The aim is to find which of 13 crystals that contain ruthenium has a density of states near the Fermi level of 1.9 states/eV per atom, to within 0.1 states/eV per atom. The density of states near the Fermi level is calculated for one candidate at a time with PBE in CP2K. The candidates and their mean nearest-neighbour distance, as obtained in earlier calculations, are tabulated below.

```
candidate           mean nearest-neighbour distance (Å)
CoNiRuSi6 (P3m1)                                   2.34
Ru3Sb (Pmmn)                                       2.70
Al4Ni2IrRu (R-3m)                                  2.55
Al5CuRu2 (Pmm2)                                    2.60
Al6CoNiRu (P3m1)                                   2.46
AlRu2Mo (Heusler)                                  2.65
LaRuSi (P4/nmm)                                    2.67
Lu2CoRuC2 (Pmmm)                                   2.05
Al3Ni3Ru2 (Pmm2)                                   2.50
Ru3Sb (Cu3Au type)                                 2.81
RuSi (CsCl type)                                   2.55
Ru2W (cubic Laves)                                 2.66
RhRu5 (P-6m2)                                      2.65
```

Earlier results for crystals that contain ruthenium show that those with a larger mean nearest-neighbour distance mostly have a higher density of states near the Fermi level, and this guides the choice of candidates.

Starting with Ru2W gives a density of states near the Fermi level of 1.3 states/eV per atom.

The value falls short of the target, so the next candidate should have a larger mean nearest-neighbour distance. Ru3Sb (Pmmn), at 2.70 Å, gives 1.0 states/eV per atom.

The result for Ru3Sb (Pmmn) moved away from the target, against the rule of thumb, so the mean nearest-neighbour distance is evidently not the only factor. The search continues. Since the result is below the target, Ru3Sb (Cu3Au type) is chosen next for its larger mean nearest-neighbour distance of 2.81 Å. Its result is 1.9 states/eV per atom.

The result is within tolerance of the target, which identifies this as the crystal sought.